Using PET-OMAD-S in UPET, the share of Be replaced by Zn was adjusted from run to run to bring the shear modulus of BeCu (CsCl type) to 53 GPa, within 2 GPa. The available settings are limited to 0, 33.3, 66.7 and 100 %.

A first calculation at 0 % returns 68 GPa.
The first run used a setting at one end of the available range, and its value was too high. Only settings on one side therefore remain, and the next is 66.7 %, which gives 35 GPa.
The last two runs, joined by a straight line, point to about 30 %. Taking the nearest available setting, 33.3 %, gives 54 GPa.
As this is close enough to the target of 53 GPa, no further runs were needed.